Which of the crystals that contain tantalum has the density we want

Out of 9 crystals that contain tantalum, we want the one with a density of 18.319 g/cm³, give or take 0.200 g/cm³. Each candidate gets its own r2SCAN run in the unnamed code. We don't have to calculate the mean atomic mass. It's already known for every candidate:

| candidate | mean atomic mass (u) |
|---|---|
| TaVN2 (Cm) | 65 |
| TaW2 (P-3m1) | 183 |
| Ta2Al9W (Fmmm) | 66 |
| TiTaRu2 (P-6m2) | 108 |
| Hf3TaC4 (P4/mmm) | 96 |
| Hf2TaN3 (P-6m2) | 97 |
| Ta2I (C2/m) | 163 |
| TaWSiC (Pmm2) | 101 |
| TaSiP (P4/nmm) | 80 |

For crystals that contain tantalum, a higher mean atomic mass mostly goes with a higher density. That is what earlier results show. So it guides our choice.

1. For TaSiP, the density is 8.808 g/cm³. That's our starting point.
2. Too low. So next we want a higher mean atomic mass. That's TaW2, at 183 u. It gives 18.456 g/cm³.

That is within the tolerance of the target. So we have found it, after two runs.